Setting the biaxial strain in the (001) plane to reach a chosen band gap in AlAs (zinc blende)

This section looks at the band gap of AlAs (zinc blende). We look for the biaxial strain in the (001) plane where it equals 1.368 eV, within 0.020 eV. All runs use PBE in Quantum ESPRESSO 7.5. Only the following settings are possible for the runs: -3, -2, -1 and 0 %.

The first run is at -3 %. It gives 1.243 eV. The search started at one end of the range, and the result was too low. That leaves only the settings on one side. I chose -2 % for the next run. The result was 1.330 eV. The last step went the right way, but not far enough. So we go further, to 0 %. This gives 1.495 eV. One of the runs at -2 % and 0 % is too high and one is too low. So we choose -1 %, between them. The result is 1.414 eV. The settings -2 % and -1 % are neighbours. The target of 1.368 eV lies between their results. Neither result is within the tolerance. The closest one is -2 %, with 1.330 eV. A straight line between the two results reaches the target at about -1.5 %.